Which strain along [001] under uniaxial stress gives SiGe3Sn2N8 (Cm) a volume per atom of 10.69 Å³, within 0.01 Å³? Calculations with PBEsol in VASP settle this. We pick the answer from -2.4, -1.2, 0, +1.2 and +2.4 %, because those are the only settings we can run.

We start at 0 % and get 10.76 Å³. With the value too high, we turn to −1.2 %, because stretching a crystal usually gives it more volume. This run gives 10.69 Å³. This lies within the tolerance, so the search stops here after two runs.